The question here is which biaxial strain in the (0001) plane brings the strain normal to the plane of MoSe2 (P6_3/mmc) to -0.72 %, within 0.10 %. I ran LDA in Quantum ESPRESSO to find it. The available runs cover -3, -1.5, +1.5 and +3 % and nothing in between.

At -3 % the result is 1.53 %.

With the value too high, I used what is known from physics: a crystal that is stretched in a plane usually gets thinner across it. That pointed me to +1.5 %, and the run gave -0.72 %.

That is close enough, so no further runs were needed.